The aim is to find, among 11 crystals that contain sulfur, one with a minimum direct gap of 2.8 eV, within 0.1 eV. Candidates are calculated one at a time with MS1 in VASP.

For every candidate, the mean atomic mass is known in advance:

| candidate | structure | mean atomic mass (u) |
|---|---|---|
| ZnCd3S4 | I-42m | 66.36 |
| MgS | wurtzite | 28.18 |
| Ga2Cu2Se3S | C2 | 66.94 |
| SrAg2S2 | P-3m1 | 73.50 |
| MgS | NiAs type | 28.18 |
| MgS | rock salt | 28.18 |
| MgS | zinc blende | 28.18 |
| MgZn3S4 | P3m1 | 43.59 |
| MgCdS2 | P3m1 | 50.21 |
| BeCd3S4 | I-42m | 59.31 |
| Zr2HfGeS8 | C222 | 57.50 |

Among crystals that contain sulfur, a higher mean atomic mass has mostly gone with a smaller minimum direct gap in earlier results. The search uses this as a guide. MgS (NiAs type) is the first candidate. Its minimum direct gap is 4.6 eV. Since the result is too high, MgCdS2 is chosen for its higher mean atomic mass (50.21 u). It gives 2.5 eV. A straight line through the last two results puts the target at a mean atomic mass of about 47.06 u. Of those left, MgZn3S4 comes nearest (43.59 u), and it gives 2.8 eV. That value lies within the tolerance, and the search among crystals ends here after three runs.